The question is which of 14 films that contain aluminium has an electron affinity of 4.54 eV, within 0.08 eV. To answer it, the electron affinity is calculated with HSE06 in VASP, one candidate after the other. These calculations start from structures that had already been relaxed with PBE. Earlier calculations give the band gap for every candidate, as shown in the table.

| candidate | crystal structure | film | band gap (eV) |
|---|---|---|---|
| AlHO2(110) | Pnma | 4.1 Å | 5.618 |
| InAlSb2(11-20) | P3m1 | 9.1 Å | 1.590 |
| YAl3N4(11-20) | P3m1 | 6.5 Å | 3.184 |
| AlInP2(11-20) | R3m | 8.1 Å | 2.177 |
| Al2SbAs(11-20) | R3m | 8.5 Å | 1.537 |
| Al4SbAs3(11-20) | R3m | 10.4 Å | 1.171 |
| AlAuC2N4(010) | C2/m | 7.9 Å | 3.546 |
| AlGaPN(11-20) | P3m1 | 7.1 Å | 1.945 |
| AlGa2SbAs2(010) | Cm | 6.3 Å | 0.842 |
| Al2CS(11-20) | R3m | 10.4 Å | 1.714 |
| ScAlN2(11-20) | R-3m | 7.6 Å | 1.614 |
| AlAgSe2(110) | I-42d | 10.7 Å | 2.592 |
| AlInCdO4(11-20) | R3m | 5.0 Å | 2.192 |
| AlBSbAs(11-20) | R3m | 3.9 Å | 1.960 |

For films that contain aluminium, earlier results suggest that the band gap and the electron affinity tend to move in opposite directions. Candidates with a larger band gap are therefore expected to have a smaller electron affinity.

The first candidate is AlInP2(11-20), and its electron affinity comes out as 3.78 eV. The value falls short of the target, so the next choice is AlGa2SbAs2(010), whose band gap is smaller at 0.842 eV. Its result is 4.54 eV. That matches the target of 4.54 eV, so this is the crystal that was sought.